We look for the biaxial strain in the (010) plane that brings the volume per atom of SrNb2C2 (P2/m) to 18.16 Å³, to within 0.05 Å³, with SevenNet-l3i5 calculations run in SevenNet 0.13.0. No setting other than -2, -1, 0, +1 and +2 % can be run.

We start at 0 % and obtain 17.94 Å³. So far the result is too low, and stretching a crystal usually gives it more volume. The search therefore moves to +2 % and obtains 18.43 Å³. From a straight line through the last two points, the target lies at about +0.9 %. At +1 %, the nearest available setting, the run gives 18.18 Å³. The result is close enough to 18.16 Å³, and the search ends here.